## Determination of the biaxial strain in the (0001) plane yielding a specified strain normal to the plane for SiC (P3m1)

A strain normal to the plane of 0.7 %, within 0.1 %, was sought for SiC (P3m1) by varying the biaxial strain in the (0001) plane. All runs were performed with EDIP in LAMMPS 22 Jul 2025. Results can be obtained at -1.5, -0.75, +0.75 and +1.5 %, and at no other settings.

The search was begun at +1.5 %, where -0.8 % was obtained. Because a crystal that is stretched in a plane usually gets thinner across it, a value that is too low indicates on which side the next setting should lie. Accordingly, -0.75 % was tried, with a result of 0.4 %. According to a straight line through the two latest results, the target lies at about -1.31 %. At -1.5 %, the nearest possible setting, 0.7 % was obtained. This result is within the tolerance, so the search was concluded.